Finding the thickness of a film with (010) faces at which TaNb2N3 (Amm2) reaches a wanted density of states near the Fermi level

For TaNb2N3 (Amm2), we ask which thickness of a film with (010) faces gives a density of states near the Fermi level of 0.61 states/eV per atom, with a tolerance of 0.02 states/eV per atom, and answer it with PBE runs in the unnamed code. Runs can be performed at 4.4, 5.9, 7.4 and 8.9 Å, but not at any intermediate setting.

At 7.4 Å, the first result is 0.55 states/eV per atom. Too low so far. To see which way to move, we add a run at 8.9 Å, giving 0.54 states/eV per atom. We reverse direction and run at 5.9 Å, obtaining 0.61 states/eV per atom. This is within the tolerance, so the search ends here after three runs.

For reference, all of these runs are collected below in the order they were carried out.

```
thickness (Å)	DOS within 0.2 eV of the Fermi level (states/eV per atom)
7.4	0.55
8.9	0.54
5.9	0.61
```